The task: find which of 10 crystals that contain zinc reaches an effective electron mass of 0.052 mₑ, within 0.010 mₑ, calculating one candidate at a time with LDA in GPAW. The crystal structures come from an earlier relaxation with PBE. Known values of band gap from earlier calculations:

| candidate | structure | band gap (eV) |
|---|---|---|
| MgZn2CdTe3Se | Pm | 0.7 |
| ZnPb3Se3S | R3m | 0.8 |
| ZnPbTeSe | P3m1 | 0.6 |
| MgZnO2 | R-3m | 2.4 |
| ZnIn2SiO6 | R-3 | 1.5 |
| ZnPb2Cl6 | I4/mmm | 1.7 |
| Zn3CdSe2S2 | P3m1 | 0.5 |
| Zn5Te2Se2S | Cm | 0.7 |
| BaZn4Pb7S12 | Pm | 1.2 |
| ZnCdTe2 | P3m1 | 0.4 |

The choice is guided by earlier results for crystals that contain zinc: where the band gap is larger, the effective electron mass is mostly larger as well. The first candidate is Zn3CdSe2S2, with an effective electron mass of 0.084 mₑ. This is above the target. A candidate with a smaller band gap should help, and ZnCdTe2 has one, at 0.4 eV. Its result is 0.045 mₑ. The search therefore ends here with the crystal sought.